At what thickness of a film with (001) faces does the mean nearest-neighbour distance of Pd (fcc) come to 2.747 Å? A result within 0.001 Å is accepted, and each run is made with r2SCAN in the unnamed plane-wave code. It is assumed that runs are possible at 5.9, 7.8, 9.8 and 11.7 Å and at no other settings.

A starting value of 2.742 Å is obtained at 5.9 Å. The first run is made at an extreme setting and yields a value that is too low. The remaining settings all lie on one side of it, so 7.8 Å is chosen next. The result is 2.743 Å. The target has been approached but not reached. Continuing in the same direction, 9.8 Å is chosen, and 2.747 Å is obtained. This value is accepted, as it lies within the tolerance of the target.